# The Fermi velocity of crystals of two elements and the search for a target value

This section identifies which of 13 crystals of two elements has a Fermi velocity of 3.797 ×10⁵ m/s, within 0.100 ×10⁵ m/s. We calculated candidates one by one with PBEsol in GPAW. Earlier calculations provide the mean nearest-neighbour distance for all candidates. The table lists them.

| candidate | mean nearest-neighbour distance (Å) |
|---|---|
| SnS2 (fluorite) | 2.764 |
| MnCu3 (Pmmm) | 2.539 |
| AsTe (rock salt) | 2.918 |
| YS (P6_3/mmc) | 2.659 |
| Co2Ag (P4/mmm) | 2.511 |
| RuW (R-3m) | 2.734 |
| AgMo (P4/mmm) | 2.642 |
| PtRh (R-3m) | 2.725 |
| AlRu (R-3m) | 2.567 |
| Co2Pd (CdI2 type) | 2.468 |
| NbCu (WC type) | 2.726 |
| LaGa3 (Cu3Au type) | 3.107 |
| YTl3 (Cu3Au type) | 3.295 |

Among crystals of two elements, a larger mean nearest-neighbour distance mostly goes with a higher Fermi velocity, according to earlier results. This trend guided the search.

1. The first candidate is SnS2. Its Fermi velocity is 4.360 ×10⁵ m/s.
2. To lower the result, we chose PtRh, whose mean nearest-neighbour distance is smaller (2.725 Å). This gives 4.283 ×10⁵ m/s.
3. The value is too high. The next candidate, AgMo, has a smaller mean nearest-neighbour distance of 2.642 Å and gives 5.895 ×10⁵ m/s.
4. For AgMo, the value went the wrong way. The mean nearest-neighbour distance alone does not decide the result. To lower the result, we chose Co2Pd, whose mean nearest-neighbour distance is smaller (2.468 Å). This gives 3.842 ×10⁵ m/s.

The result lies within the tolerance. This crystal is the one sought for a target of 3.797 ×10⁵ m/s, found after four runs.